Our goal is a transverse speed of sound of 4.4 km/s, within 0.1 km/s, and the candidates are 11 crystals of three elements. Each is calculated separately with MACE-MPA-0+D3(BJ) using MACE.

We already have the mean atomic mass for all candidates, and it is listed below.

\begin{tabular}{lr}
\hline
candidate & mean atomic mass (u) \\
\hline
GeSb2O5 (Cmc2\_1) & 49.52 \\
TiSiC2 (P3m1) & 24.99 \\
ZnWO4 (F-43m) & 52.20 \\
LiInO2 (R-3m) & 38.44 \\
TiNiSi (half-Heusler) & 44.88 \\
RbPbI3 (cubic perovskite) & 134.67 \\
Zr3Si3N8 (Pm) & 33.57 \\
AlBN2 (P3m1) & 16.45 \\
In3SbP2 (Cc) & 88.03 \\
LiAuO (I4/mmm) & 73.30 \\
Ba3SrO8 (Immm) & 52.30 \\
\hline
\end{tabular}

Since earlier results for crystals of three elements show that a higher mean atomic mass mostly goes with a lower transverse speed of sound, the mean atomic mass of each candidate serves as a guide in choosing which one to try. For the first candidate, AlBN2, the transverse speed of sound is found to be 6.3 km/s. Since the value lies above the target, we turn to a crystal with a higher mean atomic mass, namely Ba3SrO8 with 52.30 u, and obtain 2.5 km/s. Drawing a straight line through the two latest results, we expect the target near a mean atomic mass of 34.38 u. The closest remaining candidate is Zr3Si3N8 (33.57 u), which yields 2.2 km/s. Contrary to the rule of thumb, Zr3Si3N8 takes us further from the target. The mean atomic mass evidently does not decide everything, and we carry on. Being below the target, the result points toward a lower mean atomic mass, so we calculate TiSiC2 (24.99 u) and find 4.4 km/s. Because this result meets the target of 4.4 km/s within the tolerance, this crystal is the one the search was after.